At which biaxial strain in the (010) plane does the density of Sc4InN5 (Immm) reach 5.111 g/cm³, within 0.008 g/cm³? This is answered here by calculations with PBE in VASP 6.6.1. For reference, the available settings are -0.8, 0, +0.8 and +1.6 %, and no others.

The search starts at +0.8 %, with a result of 5.059 g/cm³.

It is known that stretching a crystal usually lowers its density. With the current value too low, the next setting to try is −0.8 %, which yields 5.167 g/cm³.

From the last two runs, a linear estimate gives roughly +0.03 %. The next run is at 0 %, the nearest available setting, with a result of 5.113 g/cm³.

With this, the target of 5.111 g/cm³ is reached within the tolerance, and no further runs are needed.

All runs described so far appear in the following table, in the order they were carried out.

```
strain (%),density (g/cm³)
0.8,5.059
-0.8,5.167
0,5.113
```